**Picking a crystal by ionisation energy from films with (11-20) faces that contain oxygen**

I go through 9 films with (11-20) faces that contain oxygen one by one, calculating the ionisation energy with PBE in VASP, until one is within 0.1 eV of 4.8 eV. For each candidate the mean nearest-neighbour distance is already known from earlier calculations, as follows.

| candidate | crystal structure | film | mean nearest-neighbour distance (Å) |
|---|---|---|---|
| Zn2CdO3(11-20) | P3m1 | 6.7 Å | 1.965 |
| NaCoO2(11-20) | R-3m | 5.9 Å | 1.981 |
| KBrO3(11-20) | R3m | 9.1 Å | 1.913 |
| YAlO3(11-20) | R-3c | 5.3 Å | 1.928 |
| InGaZnO4(11-20) | R3m | 8.4 Å | 1.971 |
| MnZnTeO(11-20) | P3m1 | 7.8 Å | 2.126 |
| La2WO6(11-20) | R-3 | 6.4 Å | 2.004 |
| LiNiIO6(11-20) | P312 | 9.9 Å | 1.877 |
| PbSb2O6(11-20) | P-31m | 5.4 Å | 1.990 |

In earlier results for films with (11-20) faces that contain oxygen, mean nearest-neighbour distances and ionisation energies mostly move in opposite directions, a larger mean nearest-neighbour distance with a lower ionisation energy. That guides which candidate I try. I start with InGaZnO4(11-20): 6.1 eV. Too high, so next a crystal with a larger mean nearest-neighbour distance: La2WO6(11-20), at 2.004 Å. It gives 5.8 eV. The linear estimate from the last two results is a mean nearest-neighbour distance of roughly 2.114 Å. The closest remaining candidate is MnZnTeO(11-20), at 2.126 Å. Result: 4.8 eV. This crystal meets the target of 4.8 eV, and the search is over.